A Debye temperature of 222 K, within 5 K, is sought among 8 crystals that contain sulfur. The Debye temperature of each candidate is obtained separately from a SevenNet-l3i5 calculation in SevenNet 0.13.0.

The candidates are listed below together with their known mean atomic mass.

```json
[
  {"candidate": "Zn3PbS4 (Pm-3m)", "mean atomic mass (u)": 66.4},
  {"candidate": "Ag3Bi2SbS6 (P-3m1)", "mean atomic mass (u)": 88.0},
  {"candidate": "Sn3PbSeS3 (Imma)", "mean atomic mass (u)": 92.3},
  {"candidate": "Ge3SnTe2S2 (Pm)", "mean atomic mass (u)": 82.0},
  {"candidate": "Hg4Te2SeS (P4/mmm)", "mean atomic mass (u)": 146.1},
  {"candidate": "TiGe2S2O4 (P1)", "mean atomic mass (u)": 35.7},
  {"candidate": "Zn5TeSe2S2 (Imm2)", "mean atomic mass (u)": 67.7},
  {"candidate": "Pt4SeS3 (Pm-3m)", "mean atomic mass (u)": 119.4}
]
```

Earlier results for crystals that contain sulfur show that those with a higher mean atomic mass mostly have a lower Debye temperature, and this guides the choice of candidates.

1. The crystal Pt4SeS3 comes first, and its Debye temperature turns out to be 188 K.
2. The value is too low, which points to a lower mean atomic mass. The next choice, Sn3PbSeS3 at 92.3 u, yields 220 K.

This meets the target of 222 K within the tolerance, so this crystal is the match, after two runs.